**Searching among films that contain germanium for a target ionisation energy**

Using PBEsol in CP2K, we calculate the ionisation energy of 14 films that contain germanium one by one until a value of 6.18 eV, within 0.10 eV, is found.

For each candidate, the band gap from earlier calculations is given in the table below.

```
candidate        crystal structure             film  band gap (eV)
MgGeO3(11-20)                  R-3            5.0 Å          2.593
ZnGeN2(010)                 Pna2_1           16.0 Å          1.700
GeSnO4(010)                   Cmmm            6.6 Å          0.978
GeSnN2(010)                   Ima2            7.7 Å          1.116
GeS2(110)                    I-42d            7.9 Å          1.907
Sc2GeTe4(100)                I-4m2            8.9 Å          0.529
Ge3N4(0001)                 P6_3/m            4.6 Å          0.348
SiGeO4(110)                 I4_1md            8.6 Å          2.953
Ge5Sn(11-20)                  P3m1  8.2 Å, H-capped          0.781
GeO2(001)                   rutile            4.3 Å          0.431
HfPtGe(110)           half-Heusler            4.3 Å          0.198
Si2GeC(100)                 Pmn2_1            6.8 Å          0.340
GeSb2Se4(11-20)               R-3m            3.8 Å          1.163
CdGeN2(11-20)                 P3m1            6.6 Å          0.248
```

Earlier results for films that contain germanium show a tendency for the ionisation energy to be higher when the band gap is larger. This is used to guide the selection.

Starting with Si2GeC(100), we obtain an ionisation energy of 4.98 eV. Since the result is too low, the next candidate should have a larger band gap. We choose GeSb2Se4(11-20), with 1.163 eV, and obtain 5.18 eV. Because this is too low, the search moves to GeS2(110), a crystal with a larger band gap of 1.907 eV. Its result is 6.29 eV. From the last two results, a linear estimate suggests a band gap of about 1.833 eV. We therefore calculate ZnGeN2(010), whose band gap of 1.700 eV is the closest left, and obtain 6.13 eV. The search thus ends with this crystal, which meets the target within the tolerance.